Finding a crystal with a chosen minimum direct gap among crystals that contain aluminium

Our task is to find, among 12 crystals that contain aluminium, a crystal whose minimum direct gap is 3.69 eV, within 0.10 eV. We use RPBE+D3 in VASP 6.6.1 and calculate one candidate after another. Before we start, it helps to look at the volume per atom of each candidate. These values come from earlier calculations:

| candidate | volume per atom (Å³) |
|---|---|
| AlN (wurtzite) | 10.50 |
| AlInAs2 (Pmn2_1) | 25.96 |
| AlBP2 (P-4m2) | 15.86 |
| InAlSb2 (R3m) | 32.71 |
| AlGaIn2O6 (P-6m2) | 11.65 |
| GaAlP2 (R3m) | 20.58 |
| Al4SbAs3 (P3m1) | 24.75 |
| AlP (zinc blende) | 20.56 |
| InAlSb2 (Pmn2_1) | 32.63 |
| Al2TeSe (R3m) | 28.57 |
| Al2PCl (Pmn2_1) | 25.29 |
| LaAlO3 (cubic perovskite) | 11.06 |

Earlier results for crystals that contain aluminium show that those with a larger volume per atom mostly have a smaller minimum direct gap. We use this to guide our choice.

First we calculate AlBP2 and get a minimum direct gap of 0.83 eV.

The value is below the target. We move to a smaller volume per atom and pick AlN, with 10.50 Å³, which gives 4.23 eV.

A straight line through the last two results puts the target at a volume per atom of about 11.35 Å³. Of the crystals left, LaAlO3 comes nearest, with 11.06 Å³, and it gives 3.69 eV.

This crystal matches the target of 3.69 eV, so we are done after three runs.